## Adjustment of biaxial strain in the (0001) plane to set the band gap of GaBN2 (P3m1)

This section determines, by LDA calculations in SIESTA 5.4.2, the biaxial strain in the (0001) plane that brings the band gap of GaBN2 (P3m1) to 3.37 eV within 0.02 eV. Calculations are available only at the following settings: -2, -1, 0, +1 and +2 %.

At +2 % the calculation yields 3.72 eV. With 0 %, the next run gives 3.63 eV. This setting was chosen because the first run, made at the outermost available setting, gave a value above the target, which leaves settings on one side only.

Right direction, insufficient step. Next run at -2 %: 3.36 eV. The deviation from 3.37 eV is within the tolerance. The search is complete after three runs.